Finding the biaxial strain in the (0001) plane that gives Al2GaInO6 (R3) a target birefringence

We want to find the biaxial strain in the (0001) plane at which Al2GaInO6 (R3) has a birefringence of -0.069, to within 0.001, using PBE in VASP. Only the settings 0, +1, +2 and +3 % are available for runs, so the search is limited to these.

A first run at 0 % comes out at -0.047. Since the extreme setting we began with gave a value that was too high, the search could only proceed in one direction. Running +1 % next gave -0.056. Drawing a straight line through the last two results puts the target near +2.4 %, so we run at +2 %, the closest setting available, and get -0.063. The linear estimate from the last two runs is about +2.9 %. The closest setting we can use is +3 %, which yields -0.069. That is close enough to the target of -0.069, and no further runs are needed.

The table below lists every run described above, in the order they were carried out.

```
strain (%)  birefringence, extraordinary less ordinary index
0                                                     -0.047
1                                                     -0.056
2                                                     -0.063
3                                                     -0.069
```